The question is at which biaxial strain in the (10-10) plane the strain normal to the plane of LuYAl2O6 (P-3m1) reaches 1.527 %, within 0.200 %. Calculations with PBEsol in VASP 6.6.1 answer it. Runs are available only at -2, -1, +1 and +2 %.

The first setting is +1 %. It gives −1.008 %.

The last result was too low. The next setting was chosen on the side indicated by a known effect. That effect is that a crystal that is stretched in a plane usually gets thinner across it. With −1 %, the value is 1.037 %.

The last change helped, but not enough. The next setting is −2 %. There the value is 2.111 %.

No available setting reaches 1.527 % within the tolerance. The bracketing neighbours are −2 % and −1 %. The closest result is 1.037 %, from −1 %. A straight line through both results crosses the target at roughly −1.5 %.